At which thickness of a film with (110) faces does the mean nearest-neighbour distance of NbN (I4_1md) reach 2.185 Å, within 0.003 Å? I answer this with PBE calculations in the unnamed code. You can choose among 5.1, 9.3, 13.4 and 17.5 Å, since these are the settings at which runs can be done.

My first run, at 9.3 Å, gives 2.156 Å.

I am below the target and do not yet know in which direction to go. At 17.5 Å I get 2.186 Å.

Close enough: the search finishes here, after two runs in total.